Which of 11 films with (100) faces has a minimum direct gap of 3.07 eV, within 0.10 eV? To find out, the minimum direct gap is calculated with r2SCAN in VASP 6.6.1 for one candidate at a time.

The following table gives the mean nearest-neighbour distance for each candidate. All values come from earlier calculations.

<table>
<tr><th>candidate</th><th>crystal structure</th><th>film</th><th>mean nearest-neighbour distance (Å)</th></tr>
<tr><td>HfO2(100)</td><td>P4_2/nmc</td><td>5.3 Å</td><td>2.06</td></tr>
<tr><td>Sn4PbSe5(100)</td><td>I4/mmm</td><td>8.5 Å</td><td>2.79</td></tr>
<tr><td>Sr2ZrTiO6(100)</td><td>I4/m</td><td>5.6 Å</td><td>2.02</td></tr>
<tr><td>YSc4N5(100)</td><td>I4/m</td><td>10.8 Å</td><td>2.16</td></tr>
<tr><td>Mg4HgTe5(100)</td><td>I-4</td><td>5.1 Å</td><td>2.70</td></tr>
<tr><td>AlGa2SbAs2(100)</td><td>I-4m2</td><td>6.2 Å</td><td>2.49</td></tr>
<tr><td>In5Sb2As3(100)</td><td>I-4m2</td><td>8.9 Å</td><td>2.69</td></tr>
<tr><td>SrZrO3(100)</td><td>Pnma</td><td>8.7 Å</td><td>2.12</td></tr>
<tr><td>Al2GaSb2As(100)</td><td>Imm2</td><td>6.4 Å</td><td>2.52</td></tr>
<tr><td>AlGa4As5(100)</td><td>Imm2</td><td>8.1 Å</td><td>2.43</td></tr>
<tr><td>TiSiO4(100)</td><td>C2/m</td><td>4.4 Å</td><td>1.79</td></tr>
</table>

Among films with (100) faces, a larger mean nearest-neighbour distance mostly goes with a smaller minimum direct gap, as earlier results show. This tells us which candidates to try first.

The search opens with AlGa4As5(100), which gives 1.36 eV.

This is too low, so the next candidate should have a smaller mean nearest-neighbour distance. We take Sr2ZrTiO6(100), with a mean nearest-neighbour distance of 2.02 Å, and obtain 4.07 eV.

The linear estimate from the last two results is a mean nearest-neighbour distance of about 2.17 Å. Among the remaining crystals, YSc4N5(100), with 2.16 Å, is nearest, and its value is 1.01 eV.

A linear estimate based on the last two points places the target at a mean nearest-neighbour distance of roughly 2.07 Å. We therefore calculate HfO2(100), whose mean nearest-neighbour distance of 2.06 Å is closest, and obtain 3.10 eV.

Since the result falls within the tolerance, the search ends with this crystal.